Calculations with PBEsol in Quantum ESPRESSO are used to find out which biaxial strain in the (001) plane brings the minimum direct gap of PbTiO3 (P4mm) to 1.99 eV, to within 0.02 eV. No settings other than 0, +1, +2 and +3 % can be used in the calculations.

Starting at 0 %, the calculated value is 2.22 eV.

Since the first result was too high and it came from the setting at the very end of the range, the search had to move in the only direction left. This led to +2 %, which gave 1.85 eV.

The last two results suggest, using a straight line, that the target lies at about +1.2 %. The run at +1 %, the nearest available setting, gives 2.00 eV.

This result is close enough to the target of 1.99 eV, and the search stops after three runs.